**Selection of crystals of space group I4/mmm that contain antimony by formation energy**

Starting from 13 crystals of space group I4/mmm that contain antimony, candidates were calculated one by one with PET-OMAD-S in UPET to find one with a formation energy of -0.85 eV/atom, within 0.04 eV/atom. Values of the mean nearest-neighbour distance were available from earlier calculations for all candidates. They are collected in the table below.

| candidate | mean nearest-neighbour distance (Å) |
|---|---|
| Ca2Sb | 3.171 |
| Zr2Sb | 2.900 |
| LaScSb | 3.101 |
| InAu3Sb2 | 2.787 |
| Al3Sb2P | 2.587 |
| BaCaPd4Sb4 | 2.845 |
| Ba2Sb | 3.530 |
| La2Sb | 3.282 |
| LiAu2Sb2 | 2.894 |
| Bi4Sb | 3.323 |
| Mg2Sb | 2.928 |
| In3Sb2P | 2.801 |
| Zr4Sb4C | 2.631 |

Candidates were chosen using a trend seen in earlier results for crystals of space group I4/mmm that contain antimony, where a larger mean nearest-neighbour distance mostly came with a lower formation energy.

The first calculation, for Zr2Sb, gave a formation energy of -0.72 eV/atom.

Being too high, this pointed to a crystal with a larger mean nearest-neighbour distance. The choice was Mg2Sb, with 2.928 Å, and it gave -0.31 eV/atom.

Contrary to the rule of thumb, Mg2Sb took the value further from the target. The mean nearest-neighbour distance alone did not decide the outcome, and the search went on. Since the value was too high, La2Sb was calculated next, as its mean nearest-neighbour distance of 3.282 Å was larger. The result was -0.91 eV/atom.

Being too low, this pointed to a crystal with a smaller mean nearest-neighbour distance. The choice was Ca2Sb, with 3.171 Å, and it gave -0.92 eV/atom.

The result for Ca2Sb moved away from the target, against the rule of thumb, so the mean nearest-neighbour distance was not all that mattered. The search continued. Since the value was too low, LaScSb was calculated next, as its mean nearest-neighbour distance of 3.101 Å was smaller. The result was -0.88 eV/atom.

With this, the crystal matching -0.85 eV/atom had been found, after five runs.